**Exercise: the uniaxial stress of Mg2Ti3O8 (P6_3mc) as a function of the strain along [0001] under uniaxial stress**

Problem: at which strain along [0001] under uniaxial stress does the uniaxial stress of Mg2Ti3O8 (P6_3mc) reach 2.05 GPa, within 0.20 GPa? We answer this with SevenNet-l3i5 calculations in SevenNet 0.13.0. Calculations are available only at the following settings: -1.5, -0.75, +0.75 and +1.5 %.

At -1.5 %, the first result is -2.07 GPa. The value so far is too low. Because more stretching needs more tensile stress, the next setting should lie on the side this indicates, so we try +0.75 %. It gives 1.01 GPa. A straight line through the last two runs reaches the target at about +1.51 %. The nearest available setting is +1.5 %, which gives 2.01 GPa. So +1.5 % is the answer, giving 2.01 GPa.

Below, the runs just described are set out in the order they were performed.

<table>
<tr><th>strain (%)</th><th>uniaxial stress (GPa)</th></tr>
<tr><td>-1.5</td><td>-2.07</td></tr>
<tr><td>0.75</td><td>1.01</td></tr>
<tr><td>1.5</td><td>2.01</td></tr>
</table>